Which pressure gives VCoB2 (I-4m2) a mean nearest-neighbour distance of 1.945 Å, within 0.001 Å? Runs with PET-MAD-S 1.6 in UPET 0.3.1 settle it. The search is limited to 0, 2.5, 5 and 7.5 GPa, as runs at other settings are not possible.

First run: 0 GPa, result 1.956 Å. The current value is too high. It is known that pressure usually brings the atoms closer together. This points to 2.5 GPa, and the run there gives 1.950 Å.

By a straight line through the last two points, the target lies at about 4.6 GPa. 5 GPa is the nearest setting and gives 1.945 Å. Close enough to the target. Search finished after three runs.